Runs with PET-OMAD-S in UPET are used to find the biaxial strain in the (001) plane at which SiGeC14 (Imm2) reaches a density of 3.903 g/cm³. A deviation of up to 0.010 g/cm³ is accepted. The runs are limited to -1.5, 0, +1.5 and +3 %.

A run at 0 % comes first. It gives 3.995 g/cm³.

So far the result is too high. Since stretching a crystal usually lowers its density, the next run uses +3 %. The result is 3.810 g/cm³.

A linear estimate from the last two runs points to about +1.5 %. We run at +1.5 %, the closest setting available. The result is 3.901 g/cm³.

This result meets the target. The search stops after three runs.